## Locating the shear strain between [001] and [010] that yields a desired mean nearest-neighbour distance for W3Mo2 (C2/m)

For W3Mo2 (C2/m), we vary the shear strain between [001] and [010] until the mean nearest-neighbour distance matches 2.670 Å to within 0.003 Å, calculated with PBEsol in VASP 6.6.1. Calculations are available only at 0, +1.5, +3 and +4.5 %.

Starting from 0 %, the calculation gives 2.722 Å. The opening run at the edge of the range produced a value that is too high. With one side excluded, the search continues at +3 %, which yields 2.686 Å.

The last two results, joined by a straight line, meet the target at roughly +4.3 %. At +4.5 %, the nearest setting, the calculation yields 2.668 Å. This lies within the tolerance, and the search ends after three runs.